Let us find, among 11 crystals that contain gallium, one whose effective electron mass is 0.295 mₑ within 0.020 mₑ. We calculate the candidates one by one with PBEsol+D3 in GPAW. We start from the band gap of the candidates, which earlier calculations provide:

```
candidate	band gap (eV)
Ga3AlAs4 (P3m1)	0.7
GaB3N4 (P-43m)	3.6
GaInSe2 (P-3m1)	0.4
Ga3AsP2 (Cm)	1.0
AlGaCl6 (C2)	3.6
GaBP2 (Cm)	0.8
Al2Ga4As5P (P1)	1.1
GaInS2 (P-3m1)	1.0
AlGa2As3 (Cc)	1.0
Al5GaN6 (P3m1)	3.4
GaIn2P3 (Imm2)	0.9
```

Earlier results for crystals that contain gallium show that those with a larger band gap mostly have a larger effective electron mass. We use this to guide the choice.

1. As a first try we take GaInS2. The calculated effective electron mass is 0.156 mₑ.
2. Being below the target, the result points to a larger band gap. For Al2Ga4As5P (band gap 1.1 eV), the calculation gave 0.164 mₑ.
3. This is too low, so a crystal with a larger band gap is chosen next: Al5GaN6, with a band gap of 3.4 eV. It gives 0.295 mₑ.

That matches the target of 0.295 mₑ, so the search ends with this crystal.